Locating the wanted volume per atom among crystals that contain titanium

Goal: a volume per atom of 10.7 Å³, within 0.2 Å³, among 10 crystals that contain titanium. One candidate per run, calculated with PET-OMat-S in UPET.

The mean atomic mass of each candidate is already known:

\begin{tabular}{lr}
\hline
candidate & mean atomic mass (u) \\
\hline
TiPdPt2Si4 (Pm) & 82.10 \\
Ti2Ag2SiGe (Pmn2\_1) & 68.70 \\
Ti2RhRu (P4/mmm) & 74.93 \\
TiB (P4/mmm) & 29.34 \\
TiMoGe4 (P4/mmm) & 72.39 \\
ZrTi2TaSi4 (Pm) & 60.03 \\
TiTaSi2 (Pmm2) & 71.25 \\
Ca2LiLaTi4O12 (I4/mmm) & 30.47 \\
TiNbAl2Cu4 (P4/mmm) & 56.12 \\
Ti3MoSi4 (Pmmm) & 43.99 \\
\hline
\end{tabular}

Earlier results for crystals that contain titanium indicate that those with a higher mean atomic mass mostly have a larger volume per atom, and the search uses this. ZrTi2TaSi4 comes first and gives 15.7 Å³. This is too high, so the next candidate has a lower mean atomic mass: TiB, with 29.34 u. It gives 10.7 Å³. The crystal therefore meets the target 10.7 Å³, which completes the search.